## Setting the strain along [001] under uniaxial stress so that NbFeSb (half-Heusler) has the required mean nearest-neighbour distance

Find the strain along [001] under uniaxial stress that brings the mean nearest-neighbour distance of NbFeSb (half-Heusler) to 2.569 Å within 0.002 Å. Calculations use PBEsol in ABINIT. The runs are restricted to 0, +1.5, +3 and +4.5 %, and no other settings are available.

The first run, at 0 %, gives 2.551 Å.

At present the value is too low. It is known that stretching a crystal usually moves its atoms apart, so the search moves to +1.5 %. This gives 2.558 Å.

Linearly, the target would lie at about +3.9 %. The closest setting available is +4.5 %. It gives 2.574 Å.

A straight line through the two latest results meets the target near +3.6 %, so the next run is at +3 %: 2.566 Å.

Neither +3 % nor +4.5 % gives a result within the tolerance, although the target of 2.569 Å lies between them and no setting exists in between. The closest result is that of +3 %, namely 2.566 Å. A straight line through the two results meets the target at about +3.6 %.